## Tuning the band gap of Ge5SnN8 (Pm) by biaxial strain in the (100) plane

Goal: a band gap of 1.336 eV for Ge5SnN8 (Pm), within 0.008 eV, set by biaxial strain in the (100) plane. All runs are PBE calculations in VASP. Runs are possible only at -1, -0.5, 0, +0.5 and +1 %.

A first calculation at 0 % yields 1.300 eV.
The result falls short of the target. A second run at −0.5 %, to find the direction, gives 1.338 eV.
The target is met within the tolerance, which ends the search.
Between the runs, interpolation gives about −0.474 % for exactly 1.336 eV.